Calculations with PET-OMat-S in UPET are carried out on 17 crystals of the CsCl type, one at a time, to find one with a shear modulus of 39 GPa, within 5 GPa. The table below lists the previously calculated mean nearest-neighbour distance for each of the candidates.

| candidate | mean nearest-neighbour distance (Å) |
|---|---|
| InPb | 3.389 |
| AlPt | 2.676 |
| AlPd | 2.664 |
| WMo | 2.748 |
| SrCa | 3.953 |
| TiOs | 2.681 |
| VRu | 2.603 |
| HfPd | 2.878 |
| MnFe | 2.433 |
| LaAl | 3.293 |
| AlNi | 2.499 |
| CuRh | 2.572 |
| BeNi | 2.254 |
| YZn | 3.100 |
| MnAu | 2.781 |
| TaCu | 2.697 |
| InRh | 2.804 |

The selection of candidates is guided by earlier results for crystals of the CsCl type, in which a larger mean nearest-neighbour distance mostly goes with a lower shear modulus.

1. The first candidate is SrCa, whose shear modulus comes out as 6 GPa.
2. The value lies below the target. The search therefore moves to InPb, whose mean nearest-neighbour distance of 3.389 Å is smaller, and obtains 6 GPa.
3. As the result is too low, a candidate with a smaller mean nearest-neighbour distance is taken next. For HfPd (2.878 Å), the calculation gives 19 GPa.
4. This is too low, so a crystal with a smaller mean nearest-neighbour distance is chosen next: AlPd, with a mean nearest-neighbour distance of 2.664 Å. It gives 51 GPa.
5. The straight line through the two latest results reaches the target at a mean nearest-neighbour distance near 2.744 Å. WMo, whose mean nearest-neighbour distance of 2.748 Å is the closest among those left, gives 134 GPa.
6. The outcome for WMo runs against the rule of thumb, as it moves away from the target. The mean nearest-neighbour distance is therefore not a complete guide, and further candidates are considered. Since the result exceeds the target, the next candidate should have a larger mean nearest-neighbour distance. InRh, at 2.804 Å, is selected and yields 34 GPa.

The value agrees with the target of 39 GPa within the tolerance, so this crystal is the one being looked for.